Searching crystals that contain caesium for a target band gap

Among 9 crystals that contain caesium, the aim is to find one whose band gap equals 3.886 eV to within 0.090 eV. Candidates are calculated one after another with r2SCAN+D3(BJ) in the unnamed plane-wave code. Structural relaxation preceded these calculations and was performed with r2SCAN.

The following table gives the known mean atomic mass of every candidate.

\begin{tabular}{lr}
\hline
candidate & mean atomic mass (u) \\
\hline
CsSnCl3 (Pnma) & 71.6 \\
Cs2AsPH4O8 (Pm) & 31.5 \\
Cs4Sn4BrCl11 (Pm) & 73.8 \\
Cs2YAgF6 (Fm-3m) & 57.7 \\
CsSnBr3 (Pnma) & 98.3 \\
Cs2Sn2Br5Cl (Pmc2\_1) & 93.8 \\
Cs3NbO8 (I-42m) & 51.6 \\
CsPH2O4 (P2\_1/m) & 28.7 \\
Cs4Sn4Br5Cl7 (Pm) & 82.7 \\
\hline
\end{tabular}

Among crystals that contain caesium, a higher mean atomic mass mostly goes with a smaller value of band gap, according to earlier results. The search makes use of this.

Starting with CsSnCl3, the band gap is found to be 3.474 eV. Because the result is too low, Cs2YAgF6 is calculated next. Its mean atomic mass of 57.7 u is lower, and it yields 3.892 eV. The crystal therefore meets the requirement, and no further candidate is examined.